Selection of crystals that contain iodine by volume per atom

The objective is to find, among 13 crystals that contain iodine, a crystal whose volume per atom is 44.213 Å³ within 1.000 Å³. Each candidate is calculated separately with r2SCAN in VASP 6.6.1. The mean atomic masses of the candidates are known beforehand and are tabulated below.

| candidate | structure | mean atomic mass (u) |
|---|---|---|
| KIO3 | R3m | 42.80 |
| Cs2PtI6 | Fm-3m | 135.81 |
| NaIO4 | I4_1/a | 35.65 |
| CsRbSnI5Br | Imm2 | 116.83 |
| NaCuI2 | R-3m | 85.08 |
| MnGaTe2I | P2/m | 101.35 |
| Pd2Sb2PI | P2_1 | 102.37 |
| Ba2PI | R-3m | 108.13 |
| Sb4PIO4 | C2/m | 70.89 |
| ScSb2S4I | P4/mmm | 67.95 |
| RbPbI2Br | Pmmm | 125.27 |
| CsNiI3 | P6_3/mmc | 114.46 |
| Li2ICl | P4/mmm | 44.06 |

Earlier results for crystals that contain iodine show that those with a higher mean atomic mass mostly have a larger volume per atom. This guides the choice of the next candidate. A first calculation, for KIO3, gives 17.644 Å³. With the result too low, a candidate with a higher mean atomic mass is selected, namely RbPbI2Br at 125.27 u. It yields 45.097 Å³. This is the crystal in question, and no further candidates are examined.